### Finding the strain along [0001] under uniaxial stress that gives GePb2C (R3m) the wanted mean nearest-neighbour distance

This page tracks a search: what strain along [0001] under uniaxial stress brings the mean nearest-neighbour distance of GePb2C (R3m) to 2.456 Å, to within 0.001 Å? The calculations use PET-OMat-S in UPET. Only -1.5, -0.75, 0, +0.75 and +1.5 % are available as settings for the runs.

We start at 0 % and get 2.453 Å. The current value is too low. Physics tells us that stretching a crystal usually moves its atoms apart. On that basis we pick +1.5 % next and get 2.458 Å. From the last two runs, a linear estimate gives about +0.90 %. The nearest setting we can use is +0.75 %, and it gives 2.456 Å. This lies within the tolerance, so the search stops here after three runs.